### ZrMoS4 (Cmmm): pressure required for a target mean nearest-neighbour distance

The question is at which pressure the mean nearest-neighbour distance of ZrMoS4 (Cmmm) reaches 2.3934 Å, within 0.0009 Å. Calculations with PBEsol in VASP answer it. Calculations are available only at 0, 1, 2 and 3 GPa.

At 0 GPa, the first run yields 2.4052 Å. The value so far is too high. Since pressure usually brings the atoms closer together, the next setting is 2 GPa, which gives 2.3929 Å. With this value inside the tolerance, no further runs are needed.